To find a formation energy of -2.39 eV/atom, within 0.10 eV/atom, among 14 crystals of space group P1, we evaluate the candidates one at a time with PBEsol in the unnamed plane-wave code.

Earlier calculations give the mean nearest-neighbour distance of each candidate, as the table below lists.

| candidate | mean nearest-neighbour distance (Å) |
|---|---|
| Ge2BiSbTe5 | 2.8560 |
| Al2In4SbAs4P | 2.4960 |
| ScGaSiGeO7 | 1.7486 |
| TaNbSe5 | 2.5033 |
| La2AuPt3Si3Sn | 2.5912 |
| AlInSO2 | 1.9755 |
| TaNbTe5Se3 | 2.7375 |
| TaVMoO8 | 1.7718 |
| Al2GaInSbAs3 | 2.4960 |
| La2AuPt3SiSn3 | 2.6777 |
| Zr3HfO8 | 2.0637 |
| ZnBe2Cd3Te6 | 2.5419 |
| InCuSeS | 2.3545 |
| Al3Sb5As4P4 | 2.5020 |

The search draws on a trend among crystals of space group P1: in earlier results, those with a larger mean nearest-neighbour distance mostly show a higher formation energy. The first candidate is InCuSeS, and its formation energy is -0.43 eV/atom. To bring the result down, the next candidate is ScGaSiGeO7, whose mean nearest-neighbour distance of 1.7486 Å is smaller. It gives -2.50 eV/atom. From the last two results, a linear estimate places the target at a mean nearest-neighbour distance of about 1.7808 Å. We choose TaVMoO8, whose mean nearest-neighbour distance of 1.7718 Å is nearest, and obtain -2.35 eV/atom. The search therefore ends with this crystal, after three runs.